**The maximum zone-centre phonon frequency without LO shift of crystals that contain carbon and the selection of a candidate**

The question was which of 13 crystals that contain carbon had a maximum zone-centre phonon frequency without LO shift of 393.29 cm⁻¹, within 20.00 cm⁻¹. The maximum zone-centre phonon frequency without LO shift was calculated with PET-OMat-S in UPET, one candidate at a time.

The mean nearest-neighbour distance of each candidate was known from earlier calculations and is listed in the following table.

| candidate | structure | mean nearest-neighbour distance (Å) |
|---|---|---|
| Si6GeSnC4 | Cm | 2.012 |
| Si5Sn3C4 | P3m1 | 2.066 |
| BaB2C6 | Amm2 | 1.631 |
| Ge4SnC3 | P3m1 | 1.992 |
| Hf2W2C3 | R-3m | 2.204 |
| Ge2Pb3C | I-4m2 | 2.589 |
| SiSnPbC | Cm | 2.300 |
| Ta2WC3 | P-3m1 | 2.216 |
| Ta3NbC4 | C2/m | 2.235 |
| Hf2VC3 | C2/m | 2.191 |
| Ti5TaC4 | P3m1 | 2.109 |
| Ta5W2C7 | R-3m | 2.209 |
| GePb2C | P6_3mc | 2.459 |

The selection was guided by earlier results for crystals that contain carbon, in which the maximum zone-centre phonon frequency without LO shift was mostly lower where the mean nearest-neighbour distance was larger. For Hf2VC3, the first candidate, the maximum zone-centre phonon frequency without LO shift was 740.77 cm⁻¹. This was too high, so a crystal with a larger mean nearest-neighbour distance was taken next: GePb2C, whose mean nearest-neighbour distance was 2.459 Å. It gave 403.94 cm⁻¹. It was thus the crystal that had been looked for, with a result matching the target of 393.29 cm⁻¹.